The task is to find the pressure at which VBrCl (Cm) has a volume per atom of 21.63 Å³, to within 0.08 Å³. I use PBE+D3(BJ) in the unnamed code for the runs. The available settings are 0, 0.5, 1, 1.5 and 2 GPa. I cannot run the calculation at any other value.

At 0 GPa, the first calculation yields 22.25 Å³. At this point the result was too high. It is known that pressure lowers the volume per atom, so the next run used 1 GPa and gave 21.41 Å³. Since the target falls between the values at 0 GPa and 1 GPa, I try 0.5 GPa next and get 21.79 Å³. Neither 0.5 GPa nor 1 GPa is close enough, although the target of 21.63 Å³ lies between their results and no setting sits between them. The better of the two is 0.5 GPa at 21.79 Å³. Drawing a straight line between the two results, I estimate about 0.71 GPa.